I go through 10 crystals that contain indium one by one, calculating the band gap with PBE in CP2K, until one is within 0.1 eV of 0.9 eV.

Table of formation energy for the candidates, taken from earlier calculations:

```
candidate            formation energy (eV/atom)
In2PN (R3m)                              0.0860
AlGa4In3O12 (P-3m1)                     -1.7689
ScGaIn2N4 (Cm)                          -0.4709
SrLiIn3P4 (P-43m)                       -0.4187
In3Ag3SnSb (Pm)                          0.0402
In4GeO8 (C2/m)                          -1.4022
Al4Ga3InN8 (P-4)                        -0.8277
In4SbAsP2 (C2)                          -0.2052
InAg5Sn2 (Pmm2)                          0.0244
Sc3GaIn2N6 (Cm)                         -0.9041
```

Among crystals that contain indium, a higher formation energy has mostly gone with a smaller band gap in earlier results, so I let the formation energy guide my choice.

1. The first crystal I calculate is AlGa4In3O12, with a band gap of 1.6 eV.
2. The result is too high. Next is In4GeO8, with a formation energy of -1.4022 eV/atom, which is higher. It gives 0.8 eV.

This is the crystal I was looking for, and the search ends after two runs.